# Determination of the pressure required for a target lattice parameter a in ZnS (zinc blende)

For ZnS (zinc blende), the pressure required to bring the lattice parameter a to 5.3923 Å, within 0.0060 Å, was established by a series of PBEsol calculations with SIESTA. Runs can be performed only at the settings 0, 2, 4 and 6 GPa, and no intermediate values are accessible.

A value of 5.3121 Å resulted from the initial run at 4 GPa. The value obtained so far was too low. Since pressure usually shortens the lattice parameters, the search moved to 2 GPa, which gave 5.3463 Å. From a straight line through the two most recent points, the target is expected at about -0.7 GPa. The run at 0 GPa, the nearest available setting, yielded 5.3902 Å. This result agrees with the target within the tolerance, so that no further runs were required.